For Na5BrCl4 (R-3m), we look for the biaxial strain in the (11-20) plane that gives a band gap of 4.19 eV within 0.02 eV. The band gap is calculated with PBE+D3(BJ), using CP2K. Before these calculations, the structures had been relaxed with PBEsol, which is a different method. For this question, the set of allowed settings is fixed: -1.2, 0, +1.2 and +2.4 %.

We start at 0 %. The result is 4.26 eV. This is too high. One run does not show which direction to go, so a second run is made at +1.2 %. It gives 4.15 eV. No available setting meets the tolerance. The settings 0 % and +1.2 % are neighbours, and the target of 4.19 eV falls between their results. Of these, +1.2 % comes closest, with 4.15 eV. Linear interpolation between them places the target at about +0.8 %.